## Selecting from crystals that contain arsenic by lattice thermal conductivity at 300 K

Among 11 crystals that contain arsenic, the search looks for a lattice thermal conductivity at 300 K of 46.1 W/(m K), within 1.0 W/(m K). Each candidate is calculated in turn with PBEsol in the unnamed code.

The Debye temperature of each candidate, known from earlier calculations:

| candidate | structure | elastic Debye temperature (K) |
|---|---|---|
| AlInBAs3 | Cm | 359.21 |
| ZnSnAsP | I2_12_12_1 | 308.38 |
| Al2In4As5P | P3m1 | 278.31 |
| Al5Sb3As2 | Imm2 | 313.84 |
| Al4Sb3As | Amm2 | 300.15 |
| Al7As6P | R3m | 397.12 |
| AlGaSbAs | P3m1 | 294.98 |
| AlIn2BiAs2 | Cm | 218.09 |
| GaIn2As2P | I-4m2 | 280.89 |
| Al5As4P | Imm2 | 403.59 |
| Al5Sb4As | R3m | 294.98 |

Earlier results for crystals that contain arsenic show that those with a higher Debye temperature mostly have a higher lattice thermal conductivity at 300 K. This guides the choice here. Calculated first, GaIn2As2P has a lattice thermal conductivity at 300 K of 21.7 W/(m K). That is too low, so a crystal with a higher Debye temperature is next: Al7As6P, at 397.12 K. It gives 46.5 W/(m K). With this result the search is complete: this crystal meets 46.1 W/(m K).